At which pressure does PbF2 (fluorite) have a heat capacity at 300 K of 24.23 J/(K·mol of atoms), within 0.08 J/(K·mol of atoms)? The calculations below, done with PET-OMAD-S in UPET, answer this. The available settings for runs are 5, 10, 15 and 20 GPa, and no others.

At 20 GPa, the first run gives 22.64 J/(K·mol of atoms). With the first run at the limit of the range giving a value that was too low, every remaining setting lies on one side of it. Next in line was 15 GPa, which gave 23.02 J/(K·mol of atoms). The last step went the right way but not far enough, so the next run is at 5 GPa, further on. It gives 24.18 J/(K·mol of atoms). That is close enough to 24.23 J/(K·mol of atoms), so no further runs are needed.